Goal: a band gap of 0.377 eV (tolerance 0.030 eV) for SnO2 (rutile), by adjusting the biaxial strain in the (110) plane. Method: LDA in SIESTA 5.4.2. Only the settings -0.75, 0, +0.75 and +1.5 % are open to me for calculations.

At 0 %, the first result was 0.611 eV. With the value too high and only one run done, I chose -0.75 % as a probe. It gave 0.759 eV.

A straight line through the last two runs reaches the target at about +1.19 %. The nearest available setting is +1.5 %, which gave 0.317 eV. The results at 0 % and +1.5 % enclose the target. A run at +0.75 % gave 0.464 eV. This search stops without a setting that meets the tolerance. The target of 0.377 eV falls between the results of the adjacent settings +0.75 % and +1.5 %, and neither is close enough. The best available is +1.5 %, which gave 0.317 eV. A linear estimate between them places the target at about +1.19 %.